The pressure at which the lattice parameter a of ZrWSi2 (Pmmm) reaches 3.4338 Å, within 0.0020 Å, was determined by calculations with LDA in GPAW 26.7.0. Calculations are restricted to the settings 0, 3, 6 and 9 GPa, and no others can be run.

The first run, at 0 GPa, gave 3.4538 Å. Because the result so far was too high and pressure usually shortens the lattice parameters, 6 GPa was chosen next. It gave 3.4189 Å. From a straight line through the last two runs, the target is expected at about 3.4 GPa. The closest available setting is 3 GPa, and it gave 3.4349 Å. This agrees with the target of 3.4338 Å within the tolerance. In total, three runs were made.

All runs described above are listed below in the order in which they were made.

```
pressure (GPa),a (Å)
0,3.4538
6,3.4189
3,3.4349
```